We search 8 crystals of the WC type for a transverse speed of sound of 3.21 km/s, within 0.06 km/s, running PET-OMAD-S in UPET for one candidate at a time.

We start from the mean nearest-neighbour distance of each candidate, known from earlier calculations:

| candidate | mean nearest-neighbour distance (Å) |
|---|---|
| CuIr | 2.6205 |
| TiS | 2.4481 |
| LiPt | 2.6224 |
| LiPd | 2.6065 |
| HfS | 2.5814 |
| NbC | 2.2571 |
| ZrS | 2.6103 |
| WC | 2.1927 |

Earlier results for crystals of the WC type show that those with a larger mean nearest-neighbour distance mostly have a lower transverse speed of sound. We use this to guide the choice.

For TiS, the first crystal calculated, the transverse speed of sound is 4.86 km/s.

The last value is too high. A larger mean nearest-neighbour distance points to CuIr, at 2.6205 Å, which gives 2.43 km/s.

The linear estimate from the last two results points to a mean nearest-neighbour distance near 2.5652 Å. The nearest remaining crystal is HfS (2.5814 Å), which gives 3.18 km/s.

That matches the target within the tolerance. This crystal is the one we were looking for.